Target: a density of 6.05 g/cm³ for Zr3GeO8 (I-42m), within 0.05 g/cm³. The share of Zr replaced by Sn is varied, and each run is calculated with PBEsol in VASP 6.6.1. Runs can be made at 0, 33.3, 66.7 and 100 % and at no other settings.

A first run at 100 % gives 7.08 g/cm³. With the value of the first run too high at the extreme setting, the search can proceed in one direction only. It continues with 33.3 %, giving 6.38 g/cm³. A straight line through the last two runs reaches the target at about 2 %. The nearest available setting, 0 %, gives 6.04 g/cm³. The result meets the target of 6.05 g/cm³ within tolerance, so the search stops here, after three runs.